## Mean nearest-neighbour distance of GaAs (wurtzite) as a function of biaxial strain in the (10-10) plane

The question here is at which biaxial strain in the (10-10) plane the mean nearest-neighbour distance of GaAs (wurtzite) comes within 0.0005 Å of 2.4994 Å. I answered it with GFN1-xTB calculations in tblite. My runs can be set up at -1, 0, +1 and +2 % and nowhere else.

My first run was at 0 %, and the result is 2.4979 Å. The current value is too low. From physics, stretching a crystal usually moves its atoms apart. The next setting is therefore +2 %, and there the value is 2.5006 Å.

Taking the last two runs and joining them by a straight line gives about +1.1 % for the target. Running +1 %, the closest available, gives 2.4993 Å. The result meets the target of 2.4994 Å within the tolerance, so the search ends after three runs.